# The share of As replaced by P that brings Al4GaAs5 (I-4) to a chosen lattice parameter a

The goal is to find the share of As replaced by P at which the lattice parameter a of Al4GaAs5 (I-4) comes to 8.606 Å, give or take 0.020 Å. The tool for this is SevenNet-l3i5+D3(BJ), run in SevenNet 0.13.0. Runs were possible at a fixed set of values, namely 0, 20, 60, 80 and 100 %.

The search begins at 20 %, which gives 8.891 Å. That is too high. A single run does not show which way to go, so a second run follows at 60 %. It gives 8.737 Å. A straight line through the last two runs reaches the target at about 94 %. The nearest available setting is 100 %, which gives 8.611 Å. That is within the tolerance, so the search ends here.